## Screening crystals of space group P-6m2 for a target minimum direct gap

Calculations with optB88-vdW in SIESTA 5.4.2 are run on 9 crystals of space group P-6m2 in turn. The aim is a minimum direct gap of 0.79 eV. The tolerance is 0.05 eV. The following table lists the mean nearest-neighbour distance of each candidate. These values come from earlier calculations.

| candidate | mean nearest-neighbour distance (Å) |
|---|---|
| WMoSe4 | 2.573 |
| BN | 1.459 |
| La2ZnP2Te | 2.648 |
| GeSiC2 | 1.847 |
| WMoS4 | 2.434 |
| WTeSe | 2.672 |
| WMo3S8 | 2.432 |
| BaLiAs | 2.908 |
| MgZnO2 | 2.026 |

Earlier results cover crystals of space group P-6m2. They show that a larger mean nearest-neighbour distance mostly comes with a smaller minimum direct gap. The workflow uses this to pick candidates.

Candidate one is WMo3S8. It yields 1.48 eV. This result is too high. The next candidate therefore has a larger mean nearest-neighbour distance. It is La2ZnP2Te, with a mean nearest-neighbour distance of 2.648 Å. Its result is 1.50 eV. The rule of thumb fails for La2ZnP2Te, whose result moved away from the target. This shows that the mean nearest-neighbour distance does not explain everything. The search proceeds. Since the value is too high, the next crystal needs a larger mean nearest-neighbour distance. BaLiAs has a mean nearest-neighbour distance of 2.908 Å. Its calculated value is 0.76 eV. This is the crystal the search was looking for. It was found after three runs.